Find one of 8 crystals of space group Pmc2_1 that contain nitrogen whose band gap is 1.2 eV, within 0.1 eV. You compute the candidates one after another using PBE in Quantum ESPRESSO 7.5.

The following table shows, for each candidate, the mean nearest-neighbour distance that earlier calculations report.

| candidate | mean nearest-neighbour distance (Å) |
|---|---|
| TaNbN2 | 2.05 |
| YGaN2 | 2.04 |
| Ta2NbN3 | 2.09 |
| AlIn3N4 | 2.04 |
| ZrHfNb2N4 | 2.23 |
| Ga3AlN4 | 1.94 |
| InAlN2 | 1.97 |
| Al2PN | 2.04 |

For crystals of space group Pmc2_1 that contain nitrogen, previous calculations show that mean nearest-neighbour distance and band gap mostly move in opposite directions. A larger mean nearest-neighbour distance thus points to a smaller band gap, and we choose accordingly. The first candidate is Ga3AlN4, and its band gap comes out as 2.2 eV. The value is too high. Next is TaNbN2, whose mean nearest-neighbour distance of 2.05 Å is larger, and the result is 0.0 eV. The last two points suggest, on a straight line, a mean nearest-neighbour distance of roughly 1.99 Å. Among the remaining crystals InAlN2 is closest, at 1.97 Å. Its result is 1.2 eV. The value is close enough to 1.2 eV, so this crystal is the answer.